Among 12 crystals that contain gallium, one with a volume per atom of 11.40 Å³, within 0.60 Å³, is sought. Candidates are calculated one at a time with PBEsol in VASP.

The table gives the mean atomic mass, already known, for every candidate.

```
candidate           mean atomic mass (u)
GaAuHg2Se3S (Cm)                  117.11
AlGaCu10Hg4 (Cmmm)                 95.91
GaInBSb3 (Imm2)                    93.44
CsGaTeO (Pmm2)                     86.56
Mn2GaPt (Pmmm)                     93.67
GaIn6N7 (R3m)                      61.19
ScAlGa2O6 (R-3)                    30.74
LuGa5Co (P4/mmm)                   83.22
Cr3Ga (Pm-3n)                      56.43
GaCdCuS3 (Cm)                      56.98
AlGa2Ag3S6 (P31c)                  56.87
Al2Ga9InN12 (Cm)                   40.18
```

Among crystals that contain gallium, those with a higher mean atomic mass have mostly had a larger volume per atom in earlier results, and the choice of candidates follows this.

First candidate: AlGaCu10Hg4, giving 13.98 Å³. Since the value is too high, the search moves to a lower mean atomic mass: CsGaTeO (86.56 u), giving 28.79 Å³. Contrary to the rule of thumb, the value for CsGaTeO departs from the target. Other factors than mean atomic mass matter, and the search goes on. Since the value is too high, the search moves to a lower mean atomic mass: ScAlGa2O6 (30.74 u), giving 10.27 Å³. By a straight line through the last two results, the target lies at a mean atomic mass of about 34.15 u. Al2Ga9InN12 (40.18 u) is nearest and yields 11.51 Å³. With the result inside the tolerance of the target, this crystal is the one sought. The search took four runs.